**A screen of crystals of space group R-3m for a chosen Debye temperature**

Among 8 crystals of space group R-3m, we look for a Debye temperature of 301.55 K. A deviation of up to 30.00 K is accepted. Candidates are calculated one by one with PET-OMAD-S, using UPET. Each candidate's mean nearest-neighbour distance has been calculated before. The values are listed below.

| candidate | mean nearest-neighbour distance (Å) |
|---|---|
| RbInSe2 | 2.9350 |
| YSc2In2N5 | 2.2919 |
| V2AlC | 2.1837 |
| CuAg3Ru4 | 2.6761 |
| GaAuTe2 | 2.8634 |
| Ti2VB6 | 1.9296 |
| Zr2AlB6 | 2.0007 |
| Ag4Au | 2.8569 |

Earlier results for crystals of space group R-3m show that a larger mean nearest-neighbour distance mostly goes with a lower Debye temperature. This guides the choice. First candidate: RbInSe2. Result: 200.10 K. Below the target. Next candidate: GaAuTe2, with a smaller mean nearest-neighbour distance of 2.8634 Å. Result: 205.43 K. The result is below the target. Next: a crystal with a smaller mean nearest-neighbour distance, namely CuAg3Ru4 (2.6761 Å). Result: 331.96 K. The result is above the target. Next: a crystal with a larger mean nearest-neighbour distance, namely Ag4Au (2.8569 Å). Result: 231.60 K. Result: no match. By the search rule and the data so far, the mean nearest-neighbour distance should lie between 2.6761 Å and 2.8569 Å. The remaining candidates all fall outside this range. Closest result: CuAg3Ru4, with 331.96 K.